Looking through crystals that contain carbon for a target elastic constant C44

Among 11 crystals that contain carbon, one with an elastic constant C44 of 72.78 GPa, within 4.00 GPa, is wanted. The calculations are done with PBE in VASP 6.6.1, candidate by candidate.

The table below collects the formation energy of the candidates, taken from earlier calculations.

```
candidate          formation energy (eV/atom)
TaMoC2 (P4/mmm)                        -0.263
Ta6CN2 (P312)                          -0.840
Ta2VC3 (P-3m1)                         -0.568
Zr4CN3 (Pm-3m)                         -1.587
NbC (zinc blende)                      -0.048
Si3C (R3m)                              0.279
TiVC2 (P4/mmm)                         -0.682
TaVC (P3m1)                            -0.535
TiTaCN (P4/mmm)                        -1.073
HfVCN (P4/mmm)                         -0.916
Sc3AlC (Pm-3m)                         -0.621
```

We can narrow the search with a trend seen in earlier results for crystals that contain carbon: those with a higher formation energy mostly have a lower elastic constant C44. A first calculation for Zr4CN3 gives 134.03 GPa. That is too high. Moving to a higher formation energy, we take TiTaCN, whose formation energy is -1.073 eV/atom. Its result is 164.69 GPa. Here the rule of thumb fails: the result for TiTaCN lies further from the target. Other things besides the formation energy matter, and we go on. Since the result is above the target, we look for a higher formation energy. TaMoC2, at -0.263 eV/atom, gives 150.21 GPa. The value lies above the target. We therefore choose a crystal with a higher formation energy, namely Si3C (0.279 eV/atom), which gives 57.20 GPa. Since the result is below the target, we look for a lower formation energy. NbC, at -0.048 eV/atom, gives 74.41 GPa. With a result this close to 72.78 GPa, this crystal is the answer, found after five runs.